Which strain along [001] under uniaxial stress gives Au3Pd (Cu3Au type) a transverse strain of 0.710 %? We accept results within 0.100 %. The calculations use SIESTA with PBEsol. The choice is limited to -3, -1.5, +1.5 and +3 %. A run at a setting in between is not possible.

We begin with +1.5 % and obtain -0.719 %. The last run gives a value that is too low. The next setting follows from the fact that a crystal that is stretched in one direction usually shrinks across it. It is -3 %, and it gives 1.384 %.

Fit a straight line to the last two points. It predicts the target at about -1.6 %. So we try -1.5 %, which gives 0.660 %. This meets the target. The search is over after three runs.